Biaxial strain in the (001) plane and the Fermi velocity of ZrNbCN (P4/mmm)

For ZrNbCN (P4/mmm), the question was at which biaxial strain in the (001) plane its Fermi velocity would equal 7.72 ×10⁵ m/s, within 0.01 ×10⁵ m/s. It was answered with LDA calculations run in GPAW. The crystal structures had been relaxed with PBEsol before these calculations. No runs were possible at settings other than 0, +1.2, +2.4 and +3.6 %.

A first run was made at 0 %, giving 7.84 ×10⁵ m/s.

Starting from an extreme setting gave a value that was too high. With every remaining setting on one side, +2.4 % was tried next, and the result was 7.71 ×10⁵ m/s.

The result matched the target of 7.72 ×10⁵ m/s within the tolerance, and no further runs were made.

Exactly 7.72 ×10⁵ m/s would have been reached at about +2.22 %, interpolating between the runs.